Question: which of these 14 crystals that contain magnesium reaches a formation energy of -0.659 eV/atom, within 0.080 eV/atom? I answer it by calculating candidates one by one with PBEsol in the unnamed plane-wave code.

I start from the volumes per atom found in earlier calculations, listed here for each candidate.

| candidate | structure | volume per atom (Å³) |
|---|---|---|
| LaMg2 | P6_3/mmc | 27.29 |
| Mg2TiSnO6 | Pmm2 | 13.10 |
| Mg2Pb2TeSe3 | R3m | 33.80 |
| Mg2GaAgTe4 | I-42m | 31.57 |
| Mg2SiO4 | P-3m1 | 10.48 |
| MgAuBi | P4/nmm | 23.53 |
| Mg2ZnHgS4 | P4mm | 17.98 |
| Mg2SiGeP4 | I-4 | 21.31 |
| MgCu3O4 | P3m1 | 11.28 |
| MgHgTe2 | I-42d | 33.90 |
| MgZnTeSe | Cc | 27.21 |
| MgPbTeSe | R3m | 26.93 |
| MgZn5Se6 | Pmm2 | 22.96 |
| Mg4CdHg5Te10 | C2 | 33.98 |

I choose using a trend from earlier results for crystals that contain magnesium: where the volume per atom is larger, the formation energy is mostly higher as well. My first choice is Mg2SiO4, which gives -2.828 eV/atom. The result is below the target. Next I try Mg2Pb2TeSe3, whose volume per atom is larger (33.80 Å³), and obtain -0.624 eV/atom. This crystal meets the requirement, and the search ends.